**Finding the thickness of a film with (010) faces that gives TaNbP2 (Imm2) a wanted surface energy**

The task: find the thickness of a film with (010) faces at which TaNbP2 (Imm2) has a surface energy of 3.440 J/m², to within 0.002 J/m². Each run is a PET-OMat-S+D3(BJ) calculation in UPET 0.3.1. The choice is limited to 5, 6.6, 8.3 and 10 Å, the only settings at which runs can be made.

We start at 5 Å and get 3.362 J/m². The first result, taken at an end of the range, was too low. That leaves settings on one side only, so we go on with 8.3 Å, which yields 3.439 J/m². That is close enough to 3.440 J/m², so we stop.